Sr3SbAs (Pm-3m): adjusting the pressure to reach a set mean nearest-neighbour distance

The task in this exercise is to find the pressure that brings the mean nearest-neighbour distance of Sr3SbAs (Pm-3m) to 3.0798 Å, to within 0.0030 Å, using PBEsol as implemented in Quantum ESPRESSO. Calculations are available only at the following settings: 0, 0.5, 1, 1.5 and 2 GPa.

Starting at 0 GPa, the calculation yields 3.1165 Å. Physics tells us that pressure usually brings the atoms closer together. With the current value too high, the search moves to 1 GPa, which gives 3.0859 Å. The direction was right, the distance too short. Going on to 1.5 GPa yields 3.0717 Å. The settings 1 GPa and 1.5 GPa are neighbours, and the target of 3.0798 Å lies between their results, yet neither result is close enough. The nearer one is 1 GPa, with 3.0859 Å. A straight line between the two results reaches the target at about 1.21 GPa.